Finding a crystal with a given net spin moment per atom among films with (0001) faces

Goal: one of 8 films with (0001) faces with a net spin moment per atom of 1.771 μB, within 0.060 μB. Candidates are calculated singly with PBEsol in SIESTA. I took the structures from an earlier relaxation with PBE. The density of states near the Fermi level of each candidate is known from earlier calculations and is listed below.

| candidate | crystal structure | film | DOS within 0.2 eV of the Fermi level (states/eV per atom) |
|---|---|---|---|
| Fe3Ni2(0001) | – | 8 Å, Fe at the surface | 1.391 |
| Fe2Ni2Ru(0001) | – | 8 Å, Ru at the surface | 1.107 |
| FeCo2(0001) | CdI2 type | 18.5 Å | 1.200 |
| Fe2Ni2W(0001) | – | 8 Å, W at the surface | 1.163 |
| Fe2O3(0001) | R-3c | 8.9 Å | 0.833 |
| Co(0001) | hcp | 14.1 Å | 0.902 |
| Fe3Re(0001) | P6_3/mmc | 8.1 Å | 1.179 |
| VSi2(0001) | P6_422 | 10.6 Å | 0.637 |

Earlier results for films with (0001) faces show that those with a higher density of states near the Fermi level mostly have a larger net spin moment per atom. I use this to choose the next candidate.

My first run is for Co(0001), and the result is 1.655 μB. Since this falls short, the next candidate should have a higher density of states near the Fermi level. I choose Fe2Ni2Ru(0001), at 1.107 states/eV per atom, and get 1.795 μB. The result lies within the tolerance, so this crystal is the one sought.